**Steering the density of InAs (zinc blende) with the share of As replaced by Sb**

At what share of As replaced by Sb does the density of InAs (zinc blende) reach 5.672 g/cm³, within 0.002 g/cm³? Calculations with PET-OMAD-S in UPET answer the question. Runs were possible at a fixed set of values, namely 0, 25, 50, 75 and 100 %.

A first run at 0 % returns 5.572 g/cm³.
Starting at one end of the range gave a value below the target. The search can now only go in one direction. It continues with 50 %. The result there is 5.644 g/cm³.
Drawing a straight line through the last two results points to about 69 %. The closest setting we can use is 75 %. It gives 5.672 g/cm³.
The value falls within the tolerance. With three runs, the search is complete.